# The volume per atom of crystals of space group P-3m1 and the choice of a candidate

The search is for a crystal among 8 crystals of space group P-3m1 whose volume per atom is 25.5 Å³, within 0.3 Å³. Candidates are calculated one at a time with MACE-MPA-0 in MACE. Below, each candidate is listed with its mean atomic mass, which is already known.

| candidate | mean atomic mass (u) |
|---|---|
| K2HfPbO4 | 66.0 |
| LiZnSn2 | 77.4 |
| MnAlIn2O6 | 40.8 |
| Sn6SeS5 | 79.3 |
| ScCrAu2O4 | 69.4 |
| Ba3Ta2NiO9 | 65.1 |
| Ba2SrCaNb2O9 | 48.8 |
| Nb3P2C | 58.8 |

Among crystals of space group P-3m1, a higher mean atomic mass has mostly gone together with a larger volume per atom in earlier results, and the choice of candidates follows this trend. The first candidate is Ba3Ta2NiO9, whose volume per atom comes out as 14.1 Å³. This is too low, so a crystal with a higher mean atomic mass comes next: Sn6SeS5, with a mean atomic mass of 79.3 u. It gives 25.6 Å³. This crystal meets the target, and the search ends after two runs.